**The thickness of a film with (001) faces at which CaSe (rock salt) reaches a given electron affinity**

The runs below search for the thickness of a film with (001) faces that gives CaSe (rock salt) an electron affinity of 2.48 eV, allowing 0.01 eV either way. They were done with PBE in GPAW. Calculations exist at 8.9, 11.9, 14.9 and 17.9 Å. Settings in between were not run.

Starting at 14.9 Å, the calculation gives 2.59 eV.

That is too high, but one result alone does not tell which way to move. So the next run is at 8.9 Å, which gives 2.48 eV. The result is within the tolerance, so the search stops here.